Aim: among 14 crystals that contain indium, find one with a band gap of 3.111 eV, within 0.100 eV. Candidates are calculated one by one with PBEsol+D3(BJ) in SIESTA 5.4.2. All structures had been relaxed with PBEsol prior to the calculations. Candidates with their known mean atomic mass:

```
candidate,structure,mean atomic mass (u)
Al2GaInO6,R3,33.5
AlIn4P5,Cm,64.1
GaIn2As3,Cc,87.4
Al2GaInO6,Cm,33.5
In2SiGeO7,Cm,40.2
InAlN2,I-42d,42.5
In5Sb3AsP,R3m,104.5
Ga2InAs3,P3m1,79.8
Al3InAs2P2,Fmm2,50.9
InAlN2,P3m1,42.5
In2Ag3BiO6,C2/m,71.5
Al3GaInAs5,Imm2,64.0
AlGa6InN8,Cm,42.0
InAlN2,Pna2_1,42.5
```

Guide for the search: in crystals that contain indium, earlier results pair a higher mean atomic mass mostly with a smaller band gap. First run on Al3GaInAs5: 1.024 eV. Since the value is below the target, Al2GaInO6 (R3) follows, with its lower mean atomic mass of 33.5 u. It gives 3.114 eV. That matches the target within tolerance. The search ends with this crystal.